Among 8 films with (111) faces that contain platinum, I looked for one with a surface energy of 1.89 J/m² within 0.04 J/m², calculating the surface energy with EAM in LAMMPS 22 Jul 2025 for one candidate at a time.

From earlier calculations, I compiled the mean nearest-neighbour distance of all candidates, as listed below.

| candidate | crystal structure | film | mean nearest-neighbour distance (Å) |
|---|---|---|---|
| AuPt3(111) | Cu3Au type | 9.3 Å | 2.703 |
| Al2Pt(111) | antifluorite | 13.6 Å | 2.535 |
| Fe3Pt(111) | Cu3Au type | 4.2 Å | 2.475 |
| AgPt3(111) | Cu3Au type | 9.1 Å | 2.674 |
| Au3Pt(111) | Cu3Au type | 7.0 Å | 2.802 |
| Ag3Pt(111) | Cu3Au type | 4.6 Å | 2.684 |
| Pt(111) | fcc | 9.0 Å | 2.682 |
| PdPt3(111) | Cu3Au type | 4.6 Å | 2.638 |

I chose candidates using a trend seen in earlier results for films with (111) faces that contain platinum: those with a larger mean nearest-neighbour distance mostly have a lower surface energy.

The search opened with AuPt3(111), which yielded 1.69 J/m². The value falls short of the target. I therefore chose a candidate with a smaller mean nearest-neighbour distance, namely AgPt3(111) (2.674 Å), and obtained 1.86 J/m². With 1.86 J/m², AgPt3(111) lies within the tolerance of the target. The search took two runs.